A value of the pressure is looked for at which the volume per atom of NbP (CsCl type) lies within 0.03 Å³ of 14.67 Å³. The calculations are done in the unnamed plane-wave code with PBEsol. For this question, the settings at which runs can be carried out are -2, -1, 0, 0.3, 0.7, 1.5, 3, 5, 7.5 and 10 GPa, and no others.

To begin with, a calculation is made at 7.5 GPa. It gives 14.12 Å³. A value that is too low has been obtained. As pressure lowers the volume per atom, the next run is made at 1.5 GPa. This run yields 14.49 Å³. If a straight line is drawn through the last two results, the target is reached at about −1.42 GPa. The run is made at the nearest available setting, −1 GPa, and gives 14.67 Å³. The difference from the target, 14.67 Å³, is now within the tolerance, so the search can be ended.